Searching among crystals that contain silicon for a target minimum direct gap

The aim here is to identify, among 14 crystals that contain silicon, a crystal whose minimum direct gap equals 3.2 eV within 0.2 eV. Candidates are calculated one after another with rev-vdW-DF2 in VASP. The geometries were not optimised in this step, having previously been relaxed with r2SCAN.

Each candidate is listed below with its mean atomic mass, which does not need to be calculated.

\begin{tabular}{lr}
\hline
candidate & mean atomic mass (u) \\
\hline
Si3Sn (C2/m) & 51 \\
Si2SnO6 (C222) & 30 \\
SiO2 (P6\_222) & 20 \\
Si2GeO6 (C2) & 25 \\
SiGe4 (C2/m) & 64 \\
SnSiO4 (Cmmm) & 35 \\
SiGeO4 (P2\_1/c) & 27 \\
Si4Sn (I-4m2) & 46 \\
SiGe (Cm) & 50 \\
SiTe2 (I-42d) & 94 \\
SiO2 (I-42d) & 20 \\
CdAg2SiSe4 (I-42m) & 84 \\
Si11Ge (P3m1) & 32 \\
Si4Ge (I-4m2) & 37 \\
\hline
\end{tabular}

In earlier results for crystals that contain silicon, the mean atomic mass and the minimum direct gap mostly move in opposite directions, those with a higher mean atomic mass having a smaller minimum direct gap. This serves as a guide to the choice.

The first candidate is Si4Ge, for which the minimum direct gap comes out as 0.5 eV.

Being too low, this value points to a crystal with a lower mean atomic mass. SiO2 (P6_222), with 20 u, is calculated next and gives 5.7 eV.

A straight line through the last two results places the target at a mean atomic mass of about 28 u. Of the remaining candidates, SiGeO4 comes closest, with 27 u, and gives 3.2 eV.

Accordingly, this is the crystal that was looked for, and no further candidates need be examined.